Calculations with MACE-MPA-0 in MACE determine the strain along [111] under uniaxial stress that brings the transverse strain of Si4GeC3 (P-43m) to 0.227 % within 0.050 %. The available settings are limited to -2, -1, +1 and +2 %.

At +2 %: −0.470 %. The value so far is too low. Since a crystal that is stretched in one direction usually shrinks across it, the next setting is +1 %, which gives −0.240 %. By a straight line through the last two runs, the target lies at about −1.0 %. Run at −1 %, the nearest available: 0.251 %. The search is complete after three runs, as this result lies within tolerance.